**On the ionisation energy of films with (11-20) faces and the choice of a crystal with a set value**

Among 15 films with (11-20) faces, a crystal with an ionisation energy of 5.63 eV, within 0.05 eV, was sought by calculating the ionisation energy of one candidate after another with HSE06 in VASP 6.6.1. The crystal structures used in these calculations had previously been relaxed with PBEsol. Values of the band gap from earlier calculations are available for all candidates and are given in the table.

\begin{tabular}{lrrr}
\hline
candidate & crystal structure & film & band gap (eV) \\
\hline
AlGaInP3(11-20) & P3m1 & 4.0 Å & 2.71 \\
InAlN2(11-20) & – & 8 Å, In at the surface & 2.14 \\
Al3Sb2As(11-20) & P3m1 & 10.6 Å & 1.12 \\
MgTiIn2N4(11-20) & P-6m2 & 8.8 Å & 1.22 \\
Y2Al5In3N10(11-20) & – & 8 Å, Y at the surface & 2.41 \\
SiSnC2(11-20) & R3m & 10.0 Å & 1.12 \\
MgZnPI(11-20) & P3m1 & 6.4 Å & 2.49 \\
ZnCdTeSe(11-20) & R3m & 8.6 Å & 2.43 \\
Ga3SbAsP(11-20) & P3m1 & 4.1 Å & 2.13 \\
In4AsP3(11-20) & – & 10 Å, As at the surface & 1.59 \\
Mg5Si5Bi2As8(11-20) & – & 10 Å, Bi at the surface & 0.73 \\
ZnCdSeS(11-20) & R3m & 8.1 Å & 2.85 \\
Ga2InSb3(11-20) & P3m1 & 8.8 Å & 1.19 \\
Sn2TeSe(11-20) & R-3m & 4.3 Å & 1.52 \\
NaInSe2(11-20) & R-3m & 7.9 Å & 2.77 \\
\hline
\end{tabular}

Among films with (11-20) faces, a larger band gap has in earlier results mostly gone with a higher ionisation energy, which served as a guide in choosing the next candidate.

1. The first candidate is Sn2TeSe(11-20), whose ionisation energy comes out as 5.09 eV.
2. Since the value falls short of the target, the next candidate is InAlN2(11-20), whose band gap is larger at 2.14 eV. Its result is 5.99 eV.
3. The straight line connecting the two most recent results reaches the target at a band gap of about 1.89 eV, so Ga3SbAsP(11-20), with 2.13 eV, is calculated next. It gives 5.60 eV.

Its result meets the target of 5.63 eV within the tolerance, which identifies it as the crystal sought.